For Na2GaCoO4 (P-3m1), the pressure is sought at which the density comes to 5.392 g/cm³ (within 0.040 g/cm³). The runs use MACE-MPA-0 in MACE. Only the settings 0, 5, 10, 15 and 20 GPa are available for runs.

A first run at 0 GPa yields 4.697 g/cm³.

So far the value is too low, and pressure raises the density. Hence the next run uses 5 GPa. Result: 4.920 g/cm³.

A straight line through the last two runs reaches the target at about 15.6 GPa. The nearest available setting is 15 GPa, which gives 5.278 g/cm³.

Drawing a straight line through the last two results puts the target near 18.2 GPa. The run at 20 GPa, the nearest setting, gives 5.411 g/cm³.

This matches the target of 5.392 g/cm³ within the tolerance, so the search ends after four runs.